We sought which of 12 crystals of space group F-43m that contain molybdenum has an elastic constant C12 of 188 GPa, within 4 GPa, calculating the elastic constant C12 one candidate at a time with r2SCAN in the unnamed code. The formation energy of each candidate is known from earlier calculations and is listed in the following table.

<table>
<tr><th>candidate</th><th>formation energy (eV/atom)</th></tr>
<tr><td>CsLiMoO4</td><td>−2.32</td></tr>
<tr><td>TiAlWMo</td><td>−0.16</td></tr>
<tr><td>TaRuWMo</td><td>−0.12</td></tr>
<tr><td>TaWMo2</td><td>−0.10</td></tr>
<tr><td>TaAlWMo</td><td>0.05</td></tr>
<tr><td>TiNbRhMo</td><td>−0.44</td></tr>
<tr><td>AlCuWMo</td><td>0.16</td></tr>
<tr><td>AlNiWMo</td><td>−0.02</td></tr>
<tr><td>NbNiWMo</td><td>0.13</td></tr>
<tr><td>TiNbRuMo</td><td>−0.39</td></tr>
<tr><td>TiNbAlMo</td><td>−0.29</td></tr>
<tr><td>TiNiWMo</td><td>−0.03</td></tr>
</table>

In earlier results for crystals of space group F-43m that contain molybdenum, crystals with a higher formation energy mostly had a higher elastic constant C12 as well, which guides the selection here.

We began with AlNiWMo, whose elastic constant C12 comes out as 194 GPa. With the result above the target, we turned to TaWMo2, whose formation energy of −0.10 eV/atom is lower, and found 167 GPa. Since the result falls short of the target, we moved to a higher formation energy and calculated TiNiWMo (−0.03 eV/atom), obtaining 188 GPa. As this value agrees with 188 GPa within the tolerance, this is the crystal sought, and the search ends here.